At which pressure does BaF2 (fluorite) attain a transverse speed of sound of 2.09 km/s (tolerance 0.02 km/s)? This is addressed with PBEsol calculations performed in VASP 6.6.1. Calculations are available only at the following settings: 0, 4, 8 and 12 GPa.

An initial run at 4 GPa gives 2.23 km/s. Since the value is too high and its dependence on the setting is unknown, a second point at 12 GPa is calculated: 2.05 km/s.

The target lies between the results at 4 GPa and 12 GPa. So the next run is at 8 GPa, between them. It gives 2.15 km/s. The search terminates with no qualifying setting. Between the neighbouring settings 8 GPa and 12 GPa the result crosses the target of 2.09 km/s, but both values miss it by more than the tolerance. 12 GPa comes closest with 2.05 km/s, and linear interpolation locates the target at roughly 10.4 GPa.

The complete run sequence, in order of execution, is given below.

```
pressure (GPa),transverse speed of sound (km/s)
4,2.23
12,2.05
8,2.15
```